### Point defects in crystals that contain molybdenum: locating a crystal by its change in volume per atom

Calculations with r2SCAN+D3(BJ) in GPAW, done one candidate at a time, were used to find which of 8 point defects in crystals that contain molybdenum has a change in volume per atom of 3.12 %, within 0.10 %.

For reference, here is the distance to the site's neighbours of every candidate, taken from earlier calculations:

```
candidate  crystal structure                      defect  mean distance to neighbours (Å)
Mo4Se7S                  R3m   I-doped, cell of 24 atoms                           2.8155
MoSnS4                 P-6m2                      25% Cl                           2.7903
NbMoSe4                P-6m2                      25% Cl                           2.5297
Mo2TeSeS2               P3m1  Bi-doped, cell of 24 atoms                           2.8663
TiMoSe4                P-6m2                      25% Nb                           2.5640
WMoSe2S2                P3m1                    12.5% Sb                           2.7673
VWMo2S8                 Pmm2                    12.5% As                           2.5718
NbW2MoS8               P-6m2                    12.5% Sb                           2.9878
```

Among point defects in crystals that contain molybdenum, a larger distance to the site's neighbours has mostly gone with a larger change in volume per atom in earlier results, so the search uses that.

1. Starting with WMoSe2S2 with 12.5% Sb, the change in volume per atom comes out as 1.23 %.
2. That is below target. Next is Bi-doped Mo2TeSeS2, with a larger distance to the site's neighbours of 2.8663 Å. Result: 0.12 %.
3. For Bi-doped Mo2TeSeS2 the value moved away from the target. The tendency with distance to the site's neighbours does not hold here. Since the value is too low, a larger distance to the site's neighbours is needed. NbW2MoS8 with 12.5% Sb, with 2.9878 Å, gives 3.06 %.

The answer is NbW2MoS8 with 12.5% Sb, with 3.06 % against a target of 3.12 %, after three runs.